Runs with PBE in VASP are used to find the biaxial strain in the (11-20) plane at which YAl3Ga2N6 (P3m1) reaches a density of 4.41 g/cm³. A deviation of up to 0.01 g/cm³ is accepted. We can run at 0, +1, +2 and +3 %. No other settings are possible.

The first run, at 0 %, gives 4.48 g/cm³.

The value so far is too high. We know that stretching a crystal usually lowers its density. This points to +1 % as the next setting. It gives 4.41 g/cm³. The tolerance is met, so the search ends. It took two runs in total.